# Finding a crystal with a target minimum direct gap among crystals that contain indium

We searched 8 crystals that contain indium for one with a minimum direct gap of 2.22 eV, to within 0.05 eV. Candidates were calculated one after the other with MVS in VASP 6.6.1. The crystal structures used here had been relaxed beforehand with r2SCAN. The following table gives the known mean atomic mass of each candidate.

```
candidate,mean atomic mass (u)
Al2GaIn2N5 (R3m),42
Be2InCuS4 (I-42m),41
Al2InAsP2 (P3m1),51
YInN2 (I4_1/amd),58
LuInN2 (I4_1/amd),79
In5Sb3As2 (Imm2),109
ZnInAsSe (R3m),84
In5AsP4 (Imm2),77
```

For crystals that contain indium, earlier results indicate that the minimum direct gap is mostly smaller where the mean atomic mass is higher. The choice of candidates follows this trend. A first calculation for In5AsP4 gives 1.71 eV. Since the result is too low, we moved to a lower mean atomic mass and calculated YInN2 (58 u), obtaining 2.20 eV. That matches the target of 2.22 eV, so this is the crystal sought, found after two runs.